The question is at which biaxial strain in the (0001) plane the density of Si7Ge2Sn (R3m) reaches 3.373 g/cm³, within 0.006 g/cm³. Calculations with PBE in VASP 6.6.1 answer it. Only the settings 0, +0.75, +1.5 and +2.25 % are available for runs.

A first run at 0 % gives 3.413 g/cm³.

The current value is too high. It is known that stretching a crystal usually lowers its density. The next setting is chosen on that basis. The run uses +0.75 %. It gives 3.372 g/cm³. The tolerance is met. The search concludes with two runs in total.